The question for CaTi2PbO6 (P4/mmm) is which pressure gives a lattice parameter c of 7.65 Å within 0.01 Å. Runs with LDA in VASP settle it. Runs are possible only at 0, 2, 4 and 8 GPa, so the answer is limited to these settings.

The search begins at 0 GPa, which gives 7.70 Å. Setting 2 GPa is tried next and gives 7.68 Å. The choice follows from the last result being too high, since pressure usually shortens the lattice parameters. From the last two runs, a linear estimate gives 5.0 GPa. At 4 GPa, the closest available setting, the result is 7.65 Å. With this, the target is met and the search is complete.